This page records a search among 11 films that contain thallium for an electron affinity of 4.42 eV, with a tolerance of 0.10 eV. Each candidate is calculated in turn with HSE06@PBE in GPAW 26.7.0. The crystal structures were relaxed beforehand with r2SCAN. The band gap of each candidate is already known from earlier calculations and is listed below.

| candidate | crystal structure | film | band gap (eV) |
|---|---|---|---|
| TlAgTe(010) | Pnma | 9.7 Å | 1.5 |
| TaTlS3(010) | Pnma | 3.5 Å | 2.4 |
| TlBS3(010) | P2_1/c | 11.8 Å | 2.9 |
| InTlTe2(100) | I4/mcm | 12.6 Å | 1.3 |
| AlInTl2Se4(100) | I-42m | 4.0 Å | 1.7 |
| Cs2TlMoF6(110) | Fm-3m | 13.5 Å | 2.4 |
| Tl3AsSe3(11-20) | R3m | 4.9 Å | 2.4 |
| TlS(101) | I4/mcm | 7.7 Å | 2.1 |
| Tl3AsSe2S(010) | Cm | 14.4 Å | 1.6 |
| InTlS2(100) | I4/mcm | 11.6 Å | 1.7 |
| CsTlICl(110) | P4mm | 10.3 Å | 3.5 |

Earlier results for films that contain thallium show that those with a larger band gap mostly have a smaller electron affinity, which guides the choice. The search begins with Tl3AsSe3(11-20), giving 2.50 eV. This is below the target, so we move to a crystal with a smaller band gap, namely TlAgTe(010) (1.5 eV), which gives 3.42 eV. Since the value is too low, a crystal with a smaller band gap comes next. That is InTlTe2(100), at 1.3 eV, and it yields 4.36 eV. This is the crystal in question, found after three runs.